Among 12 crystals of space group R3m that contain oxygen, we look for a net spin moment per atom of 0.44 μB within 0.02 μB. Candidates are run one after another, with PBEsol in Quantum ESPRESSO. Here is the mean nearest-neighbour distance of each candidate, taken from earlier calculations.

| candidate | mean nearest-neighbour distance (Å) |
|---|---|
| Ti2O3 | 1.9665 |
| Cr3Fe2O8 | 1.8897 |
| TiZn3NiSiO8 | 1.8307 |
| AlFeAs2O6 | 1.8558 |
| Ba3Mn2RuO9 | 2.0993 |
| GaInCuO4 | 1.9711 |
| Li2Mn3CoO8 | 1.8850 |
| LiMgMn3ZnO8 | 1.9149 |
| CoHgO2 | 1.9138 |
| Ba3Mn2IrO9 | 2.1007 |
| LiMg2Mn3O8 | 1.9188 |
| TiZnNi3SiO8 | 1.8265 |

In crystals of space group R3m that contain oxygen, a smaller net spin moment per atom mostly goes with a larger mean nearest-neighbour distance, according to earlier results. This guides the search. First candidate: GaInCuO4, with 0.14 μB. That falls short. A smaller mean nearest-neighbour distance should help, so we take TiZnNi3SiO8 with 1.8265 Å. It yields 0.43 μB. This is the crystal we wanted. We stop here.